## Finding the strain along [010] under uniaxial stress that gives TaCoRhRu (Pmmm) the wanted maximum zone-centre phonon frequency without LO shift

This search looks for the strain along [010] under uniaxial stress at which the maximum zone-centre phonon frequency without LO shift of TaCoRhRu (Pmmm) hits 224 cm⁻¹ to within 1 cm⁻¹, using PET-OMat-S as implemented in UPET 0.3.1. The setup allows runs at -3, -1.5, 0, +1.5 and +3 % and at nothing in between.

A first calculation at 0 % yields 221 cm⁻¹.
That is too low, and a single run does not tell us which way to go, so we make a second run at +1.5 %. It gives 218 cm⁻¹.
From the last two runs, a straight line predicts the target at roughly -1.5 %. The nearest setting on offer is -1.5 %. It yields 224 cm⁻¹.
That is within the tolerance, so the search ends here.